Among 10 crystals of space group P3m1 that contain oxygen, one with a maximum atomic spin moment of 4.168 μB within 0.100 μB is sought. PBEsol calculations in GPAW treat one candidate at a time.

The table lists the density of states near the Fermi level of every candidate, taken from earlier calculations.

| candidate | DOS within 0.2 eV of the Fermi level (states/eV per atom) |
|---|---|
| Co2SO | 0.87 |
| ZrHfVO6 | 0.31 |
| MgCo3O4 | 0.92 |
| Co3SnO4 | 0.87 |
| Co2TeO | 0.69 |
| MnCdO2 | 0.14 |
| ZnCoSO | 0.65 |
| MgCu3O4 | 0.93 |
| MnZnO2 | 0.11 |
| CdCoO2 | 0.76 |

In earlier results for crystals of space group P3m1 that contain oxygen, those whose density of states near the Fermi level is higher mostly have a smaller maximum atomic spin moment. The selection follows this rule, restricted to crystals of space group P3m1 that contain oxygen.

Starting with Co3SnO4, the calculated maximum atomic spin moment is 2.232 μB.

The next candidate, ZrHfVO6, has a lower density of states near the Fermi level of 0.31 states/eV per atom and gives 1.043 μB.

Contrary to the rule of thumb, ZrHfVO6 moves the result away from the target, which shows that the density of states near the Fermi level is not the only factor. The search continues. The next candidate, MnZnO2, has a lower density of states near the Fermi level of 0.11 states/eV per atom and gives 4.257 μB.

With this result the crystal meets the target of 4.168 μB, after three runs in all.